The search covers 13 crystals that contain antimony and looks for a band gap of 0.72 eV, allowing 0.05 eV. Candidates are calculated singly with HSE06, using PySCF 2.15.1. Structural relaxation was carried out earlier with PBE, and the relaxed structures served as input for these calculations.

Already known for every candidate, the mean atomic mass is given in the following table.

| candidate | mean atomic mass (u) |
|---|---|
| InSb (wurtzite) | 118.3 |
| InAlSb2 (P3m1) | 96.3 |
| In2BSb2As (P3m1) | 93.1 |
| B2SbP (P-4m2) | 43.6 |
| Al2In2Sb3As (Pmm2) | 90.5 |
| AlGaBiSb (P3m1) | 106.9 |
| Al3SbAs2 (P3m1) | 58.8 |
| Al2SbAs (P3m1) | 62.7 |
| Pb2SbBr (P3m1) | 154.0 |
| GaIn2Sb3 (P3m1) | 110.8 |
| GaInSbAs (P3m1) | 95.3 |
| AlSb (zinc blende) | 74.4 |
| AlIn2Sb2As (P3m1) | 95.8 |

Since, among crystals that contain antimony, the band gap has mostly been smaller where the mean atomic mass is higher, the workflow takes this into account when choosing the next candidate. The first candidate is B2SbP, whose band gap comes out as 1.29 eV. With the last result too high, AlSb is chosen next for its higher mean atomic mass of 74.4 u. Its calculation gives 1.74 eV. Here the rule of thumb fails: AlSb moves the result away from the target, showing that the mean atomic mass alone does not determine it. The workflow continues with another candidate. Since the result lies above the target, a crystal with a higher mean atomic mass is taken next: InSb, at 118.3 u, which gives 0.00 eV. A linear estimate based on the last two results points to a mean atomic mass of about 100.1 u, so InAlSb2, whose mean atomic mass of 96.3 u is nearest among those left, is calculated next. It gives 0.75 eV. The result matches the target of 0.72 eV within the tolerance, so the search stops with this crystal.